Aim of this series: pick out, from 10 crystals that contain magnesium, a crystal with a band gap of 2.8 eV within 0.1 eV, calculating one candidate at a time with TASK in GPAW 26.7.0. Before these runs, the structures had been relaxed using PBEsol. The mean atomic mass of each candidate was already known:

```
candidate,mean atomic mass (u)
MgZn2Se3 (P3m1),65.3
MgZnGa4O8 (F-43m),35.5
Mg3SbH3 (Pm-3m),28.2
Mg5Cd2Hg3TeSeS8 (Pm),70.6
CaMg2As2 (P-3m1),47.7
Mg2ZnHgSe4 (Cm),78.8
MgZn2S3 (P3m1),41.9
MgGeO3 (C2/m),29.0
MgCdSeS (P3m1),61.9
Mg4ZnCdO6 (P-3m1),30.9
```

Guide for the choice: in earlier results for crystals that contain magnesium, those with a higher mean atomic mass mostly had a smaller band gap. First candidate: MgCdSeS. Its band gap came out as 3.3 eV. Result too high. Moved to a higher mean atomic mass with Mg5Cd2Hg3TeSeS8 (70.6 u): 1.5 eV. The last two results, joined by a straight line, placed the target near a mean atomic mass of 64.3 u. The nearest candidate left, MgZn2Se3 at 65.3 u, was run next and gave 3.2 eV. Stopped the search after three runs. The results and the search rule placed the mean atomic mass of the wanted crystal between 65.3 u and 70.6 u. No remaining candidate had a mean atomic mass in that range. The closest was MgZn2Se3, with 3.2 eV.